Reaching a wanted band gap in HfS2 (CdI2 type): a scan of the pressure

Using evGW0@PBEsol in VASP, we search for the pressure that gives HfS2 (CdI2 type) a band gap of 1.917 eV, within 0.050 eV. All structures used here had first been relaxed with HSE06+D3. At settings other than 0, 2, 4 and 8 GPa, no runs could be done.

The search begins at 4 GPa, and the result there is 1.645 eV. Too low so far, and with only one run the direction is not known. A second run at 8 GPa gives 1.212 eV. A linear estimate from the last two runs puts the target at about 1.5 GPa, so the next run is at 2 GPa, the nearest setting available. It gives 1.934 eV. The result lies close enough to 1.917 eV to count as a match, and the search stopped here.

The complete set of runs, in the order in which they were made, is shown in the table below.

```
pressure (GPa),band gap (eV)
4,1.645
8,1.212
2,1.934
```